## Selecting from crystals that contain tin by their densities

The task is to find, among 14 crystals that contain tin, one whose density is 4.965 g/cm³ within 0.100 g/cm³. Candidates are calculated one by one with rev-vdW-DF2, using VASP 6.6.1. The following table gives the mean atomic mass, known already, for all candidates.

| candidate | structure | mean atomic mass (u) |
|---|---|---|
| CaCuSnO3 | P4mm | 45.06 |
| SrSn3O4 | Cm | 63.47 |
| SnS2 | Fd-3m | 60.94 |
| CdSnCl4 | C2/m | 62.15 |
| Mg2CdSnS4 | Pmm2 | 51.00 |
| SnTe | zinc blende | 123.16 |
| Cu2SiSnO4 | Cm | 42.24 |
| MoSnTe2S2 | P3m1 | 89.00 |
| GeSnPCl | Pmn2_1 | 64.44 |
| NiCuPdSn | Pmn2_1 | 86.84 |
| Zn2GeSn3O6 | P4mm | 54.63 |
| MoSn2Se6 | C2/m | 89.69 |
| Ge7SnSe8 | Cm | 78.68 |
| TiMoSnTe6 | Cm | 114.24 |

Among crystals that contain tin, a higher mean atomic mass has mostly gone together with a higher density in earlier results, and the search makes use of this.

A first calculation, for Zn2GeSn3O6, yields a density of 5.340 g/cm³.

This is too high, so a crystal with a lower mean atomic mass comes next: CaCuSnO3, with 45.06 u. It gives 5.008 g/cm³.

This crystal is the one sought, and the search ends after two runs.